### Finding a crystal with a given maximum zone-centre phonon frequency without LO shift among crystals that contain tungsten

Which of 11 crystals that contain tungsten has a maximum zone-centre phonon frequency without LO shift of 280.6 cm⁻¹, within 30.0 cm⁻¹? The maximum zone-centre phonon frequency without LO shift is calculated for one candidate at a time with PBEsol in the unnamed plane-wave code.

The mean nearest-neighbour distance of every candidate is known from earlier calculations and listed below.

\begin{tabular}{lr}
\hline
candidate & mean nearest-neighbour distance (Å) \\
\hline
TiWSi4 (F222) & 2.502 \\
TiCuPtW (P4mm) & 2.632 \\
NbWC (P3m1) & 2.132 \\
WO3 (P6/mmm) & 1.901 \\
WMo3N4 (P6\_3mc) & 2.135 \\
TaWSi2Ge2 (Amm2) & 2.668 \\
HfNb2WN4 (P-6m2) & 2.172 \\
TiW2 (Fmmm) & 2.711 \\
WSnO5 (Cm) & 1.920 \\
AlCo2W (P4/mmm) & 2.475 \\
Zr3WSi2 (Fmm2) & 2.667 \\
\hline
\end{tabular}

Among crystals that contain tungsten, a larger mean nearest-neighbour distance has mostly gone with a lower maximum zone-centre phonon frequency without LO shift in earlier results, and the search uses this.

We begin with HfNb2WN4. Its maximum zone-centre phonon frequency without LO shift comes out as 653.3 cm⁻¹. This is too high, so the next candidate has a larger mean nearest-neighbour distance: TiCuPtW, at 2.632 Å. It gives 262.2 cm⁻¹. This crystal is the match, and the search concludes.